At which share of Ga replaced by Al does the maximum zone-centre vibration frequency of Ga3In4As7 (C2) come to 334.79 cm⁻¹, within 2.00 cm⁻¹? This was determined from PET-MAD-S 1.6 calculations in UPET. It should be kept in mind that calculations are possible at 0, 33.3, 66.7 and 100 % and at no other settings.

The initial run was done at 66.7 % and yields 339.58 cm⁻¹.

The value is above the target. Since a single run does not show which way to go, a second one was made at 33.3 %, giving 335.19 cm⁻¹.

The result is close enough to the target of 334.79 cm⁻¹, and two runs were needed in total.